The question addressed here is what pressure gives CdHgTeS (R3m) a lattice parameter a of 4.354 Å, to within 0.002 Å. Each step is a calculation with Stillinger-Weber, carried out in LAMMPS 22 Jul 2025. The available settings are limited to 0, 0.5, 1 and 1.5 GPa.

Starting at 1 GPa, the value obtained is 4.327 Å. The value so far is too low. Since pressure usually shortens the lattice parameters, the next run used 0.5 GPa, which gave 4.341 Å.

On a straight-line estimate the target falls at about 0.04 GPa, so the next run is at the nearest setting, 0 GPa. It gives 4.355 Å. This meets the target within the tolerance, and the search finished after three runs.